# Finding a crystal with a wanted band gap among crystals of four elements

Target: a band gap of 0.7 eV, within 0.1 eV, among 14 crystals of four elements. Candidates are computed one by one using RPBE in GPAW. Structures were relaxed beforehand with PBE. The mean atomic mass is already known for all candidates:

```
candidate     structure  mean atomic mass (u)
Be3AlBi2P         P-6m2                  71.9
AlSbAsP            Pmm2                  63.7
KZrCuS3            Cmcm                  48.3
KLaTi2O6           Amm2                  37.0
WMo2TeO12          I4mm                  43.5
Al2GaInO6            R3                  33.5
GaInAsP             R3m                  72.6
AlGa2InO6            Cm                  37.7
YGa2InO6             Cm                  43.9
CdHgTeSe            R3m                 129.9
TiTaSiC             R3m                  67.2
Cs2Sn2Br3Cl3      P-4m2                  84.9
TaReSb2O8           I-4                  61.6
Sc3Al3Ga2N8        P3m1                  29.2
```

Earlier results show that, for crystals of four elements, the band gap is mostly smaller when the mean atomic mass is higher. This guides which candidate comes next.

First up is AlGa2InO6: 2.1 eV. Too high. Next is Be3AlBi2P, with the higher mean atomic mass of 71.9 u, giving 0.0 eV. A linear estimate from the last two results points to a mean atomic mass near 60.5 u, so we take TaReSb2O8 (61.6 u), the nearest remaining, and get 0.0 eV. Below the target, hence YGa2InO6 next, whose mean atomic mass of 43.9 u is lower. Result: 2.1 eV. From a straight line through the last two points, the mean atomic mass should be near 55.7 u. We choose KZrCuS3, with 48.3 u, and obtain 0.7 eV. That is within tolerance. This crystal is the one looked for, and the search ends.